Here I looked for the pressure that gives ZnSiN2 (R-3m) a band gap of 2.97 eV, allowing a deviation of 0.01 eV. All runs used r2SCAN in VASP. Before these calculations, the structures were relaxed with PBEsol, which is a different method from the one used for the values here. Keep in mind that we can only run the calculations at 0, 2, 4, 6 and 8 GPa, so the answer has to be one of those settings.

The first run, at 0 GPa, gives 2.88 eV.

Starting at an extreme setting has a useful consequence here: the value was too low, so every remaining candidate lies on the same side. The next run used 2 GPa and returned 2.93 eV.

Drawing a straight line through the last two results puts the target at roughly 3.6 GPa. The closest setting I could use is 4 GPa, and it gives 2.97 eV.

This is close enough to the target of 2.97 eV, and the search ends after three runs.

Here are the same runs again as a table, in the order they were done.

```json
[
  {"pressure (GPa)": 0, "band gap (eV)": 2.88},
  {"pressure (GPa)": 2, "band gap (eV)": 2.93},
  {"pressure (GPa)": 4, "band gap (eV)": 2.97}
]
```